Target: a mean nearest-neighbour distance of 1.926 Å for TiIr2WO8 (Cmm2), within 0.001 Å. Variable: biaxial strain in the (100) plane. Method: r2SCAN in VASP. Only the settings -1, -0.5, 0, +0.5 and +1 % are accessible to the calculations.

The first run, at -1 %, gives 1.922 Å. The current value is too low. Since stretching a crystal usually moves its atoms apart, the next run moves to -0.5 %, which gives 1.926 Å. The value is within the tolerance. The search ends.